For ZnBeS2 (R3m), I need the biaxial strain in the (0001) plane that brings the volume per atom to 17.159 Å³, within 0.040 Å³. The runs use r2SCAN-L in VASP. I have no settings other than -1.6, -0.8, 0, +0.8 and +1.6 % to work with.

At 0 % the result is 16.962 Å³.

Current result: too low. Because stretching a crystal usually gives it more volume, the next setting is +0.8 %. It gives 17.165 Å³. That meets the target of 17.159 Å³, and I end the search.